HfTiN2 (P4/mmm): Fermi velocity against pressure

We search for the pressure that brings the Fermi velocity of HfTiN2 (P4/mmm) to 7.819 ×10⁵ m/s. The tolerance is 0.010 ×10⁵ m/s. All runs use PBEsol in SIESTA. The settings available for runs are 0, 2, 4 and 6 GPa, and no others.

The first run, at 0 GPa, gives 7.683 ×10⁵ m/s. The first run sat at the edge of the available settings. Its value came out too low. All remaining candidates lie on one side, and 4 GPa is next. It yields 7.799 ×10⁵ m/s. That step helped, but not enough. We go on to 6 GPa. There the value is 7.856 ×10⁵ m/s. Between 4 GPa and 6 GPa the result passes the target of 7.819 ×10⁵ m/s. Still, neither setting comes within the tolerance. We report 4 GPa, with 7.799 ×10⁵ m/s, as the closest. The target would be reached at about 4.7 GPa on a straight line between them.

The runs appear below in the order in which they were carried out.

| pressure (GPa) | mean Fermi velocity (×10⁵ m/s) |
|---|---|
| 0 | 7.683 |
| 4 | 7.799 |
| 6 | 7.856 |